For TiTaNb2N4 (P3m1), the biaxial strain in the (0001) plane is to be found at which the volume per atom equals 10.09 Å³ within 0.05 Å³. Runs are made with r2SCAN in the unnamed plane-wave code. No settings other than -3, -1.5, 0, +1.5 and +3 % are available for runs.

The initial run is carried out at 0 % and gives 10.36 Å³. The current value being too high, the next setting is taken on the side indicated by the fact that stretching a crystal usually gives it more volume. At -1.5 %, 10.12 Å³ is found. The tolerance is met, and no further runs are needed. In all, two runs were made.